The target is a minimum direct gap of 2.45 eV for NaSbO3 (Cmcm), with a tolerance of 0.01 eV. The strain along [010] under uniaxial stress is varied, and each setting is calculated with HSE06@PBE in GPAW. Relaxation of the structures was done earlier, with r2SCAN. Only the values -2, -1, 0, +1 and +2 % can be sampled in the calculations.

We start at 0 %. The result is 2.52 eV. The result is above the target. A single run cannot show the direction, so the next run is at −1 %. It gives 2.59 eV. The last two runs, joined by a straight line, point to about +1.0 %. At +1 %, the nearest available setting, the result is 2.45 eV. This meets the target of 2.45 eV within the tolerance. The search ends.